At which biaxial strain in the (0001) plane does the in-plane stress of TiCo6Mo (P-6m2) reach 9.193 GPa, within 1.000 GPa? We answer this with MACE-MPA-0 calculations in MACE. The choice is restricted to the settings -2.4, -1.2, +1.2 and +2.4 %, since runs are possible at these values only.

The first run, at -1.2 %, gives -5.045 GPa. It is well established that more stretching needs more tensile stress. With the current value too low, the sensible next choice is +2.4 %, and it yields 8.956 GPa. This is close enough to the target of 9.193 GPa, within the tolerance, and the search ends after two runs.